Which of 9 crystals of four elements has a formation energy of -1.016 eV/atom, within 0.070 eV/atom? The formation energy is calculated for one candidate at a time with r2SCAN in GPAW.

The table below lists the known mean atomic mass of every candidate.

```json
[
  {"candidate": "SiGeSn2O8 (Cmm2)", "mean atomic mass (u)": 38.84},
  {"candidate": "ZrTa3Si3Ge (Pm)", "mean atomic mass (u)": 98.87},
  {"candidate": "RbV2BiO6 (I-42m)", "mean atomic mass (u)": 49.23},
  {"candidate": "LuScIn2N4 (Cm)", "mean atomic mass (u)": 63.20},
  {"candidate": "Mg3Zn4CdO8 (Pm)", "mean atomic mass (u)": 35.93},
  {"candidate": "ScAl2InS6 (Cm)", "mean atomic mass (u)": 40.61},
  {"candidate": "Ni2Mo2SiGe3 (Pm)", "mean atomic mass (u)": 69.41},
  {"candidate": "Zr2AlWN4 (Cm)", "mean atomic mass (u)": 56.16},
  {"candidate": "CdAu2GeSe4 (Amm2)", "mean atomic mass (u)": 111.86}
]
```

Earlier results for crystals of four elements show that those with a higher mean atomic mass mostly have a higher formation energy. This tendency guides the choice among the candidates.

For RbV2BiO6, the first candidate, the formation energy comes out as -2.053 eV/atom. With the result below the target, we continue with ZrTa3Si3Ge, whose mean atomic mass is higher at 98.87 u. It gives -0.467 eV/atom. The value exceeds the target, so we turn to a lower mean atomic mass and calculate Ni2Mo2SiGe3 (69.41 u), which yields -0.103 eV/atom. The calculation for Ni2Mo2SiGe3 does not follow the rule of thumb, since the result moves away from the target. Other factors besides the mean atomic mass matter, so we continue. Since the result is too high, the next candidate should have a lower mean atomic mass. We choose Zr2AlWN4, with 56.16 u, and obtain -1.073 eV/atom. This value agrees with the target of -1.016 eV/atom within the tolerance, so this crystal is the one looked for.